We want to find the biaxial strain in the (0001) plane at which GaInO3 (R32) has an in-plane stress of -9.33 GPa, give or take 0.80 GPa. To get there we run PBE calculations in VASP. The list of possible settings is short: -2.4, -1.2, +1.2 and +2.4 %. Nothing outside that list can be run.

At +2.4 %, our first calculation comes out at 7.91 GPa. The result is too high. It helps to recall that more stretching needs more tensile stress. Following that, we try +1.2 %, which gives 4.08 GPa. The linear estimate from the last two runs is about -3.0 %. We take -2.4 %, the nearest setting we have, which gives -8.92 GPa. Close enough, so no further runs are needed.